Finding a crystal with a given minimum direct gap among crystals that contain germanium

Task: among 11 crystals that contain germanium, find one with a minimum direct gap of 2.01 eV, within 0.10 eV. Each candidate is calculated in turn with PBE in FLEUR MaX-R8.1. Relaxation of the structures was done earlier, with LDA.

Each candidate's mean atomic mass is known in advance. It is given below.

| candidate | mean atomic mass (u) |
|---|---|
| Si3Ge (P3m1) | 39.2 |
| GeSe (R3m) | 75.8 |
| HfGeO4 (Cmmm) | 52.5 |
| Si3Ge (R-3m) | 39.2 |
| GeTe (R3m) | 100.1 |
| MgZnGe2O6 (R3) | 33.1 |
| Mg2SiGeO6 (R3) | 24.5 |
| Ge2TeS (Cm) | 76.2 |
| TaAlGe2O6 (Fm-3m) | 44.9 |
| Si5Ge3 (Amm2) | 44.8 |
| Ge3TeSeS (P3m1) | 76.1 |

Among crystals that contain germanium, earlier results link mean atomic mass and minimum direct gap. A higher mean atomic mass mostly means a smaller minimum direct gap. We pick candidates on that basis.

First candidate: MgZnGe2O6. Result: 3.40 eV. Above the target. The next candidate, HfGeO4, has a higher mean atomic mass of 52.5 u. It gives 1.83 eV. From the last two results, a straight line points to a mean atomic mass near 50.3 u. TaAlGe2O6 is nearest among the rest, at 44.9 u. It gives 2.05 eV. This crystal matches the target. The search ends.